Tuning the density of ScAlInN3 (P3m1) through the strain along [1-100] under uniaxial stress

The density of ScAlInN3 (P3m1) is to be brought to 6.092 g/cm³, within 0.007 g/cm³, by choice of the strain along [1-100] under uniaxial stress. Runs at several settings are calculated with LDA in VASP. Runs can be performed at the following settings only: -4.5, -3, -1.5 and 0 %.

The first run is made at 0 %, and 6.048 g/cm³ is obtained. Because stretching a crystal usually lowers its density, a value that is too low indicates on which side the next setting should lie. The setting -3 % was taken and yielded 6.141 g/cm³. A straight line through the last two runs reaches the target at about -1.4 %. The nearest available setting, -1.5 %, gives 6.095 g/cm³. The search ends at -1.5 %, where 6.095 g/cm³ is obtained, after three runs.

The runs are summarised below in the order in which they were made.

```
strain (%),density (g/cm³)
0,6.048
-3,6.141
-1.5,6.095
```